My goal was to find, among 10 crystals that contain zirconium, one whose density comes to 5.98 g/cm³ within 0.20 g/cm³. I ran AM05 calculations in SIESTA for one candidate at a time. Here are the candidates with their mean atomic mass, which I had beforehand:

| candidate | structure | mean atomic mass (u) |
|---|---|---|
| Ba2ZrTiO6 | P4mm | 50.97 |
| Zr2InCoAu | Cmmm | 110.63 |
| ZrAlAu | Imma | 105.06 |
| ZrHfSiB | P4/mmm | 77.15 |
| Zr3Al | P6_3/mmc | 75.16 |
| BaSrZrTiO6 | Pm | 46.00 |
| ZrSi3O8 | P3m1 | 25.29 |
| KLaZrTiO6 | I-4 | 41.31 |
| YZr2Hf | Pmm2 | 112.46 |
| Zr2TiVSi4 | Pmm2 | 49.20 |

I chose with one rule in mind: for crystals that contain zirconium, earlier results show the mean atomic mass and the density mostly rise together, so a higher mean atomic mass points to a higher density.

The first crystal I calculated was ZrAlAu, which gave 9.84 g/cm³. Too high. Next I took Ba2ZrTiO6, whose mean atomic mass is lower (50.97 u), and got 6.12 g/cm³. That makes this the crystal I was after, matching 5.98 g/cm³ closely enough.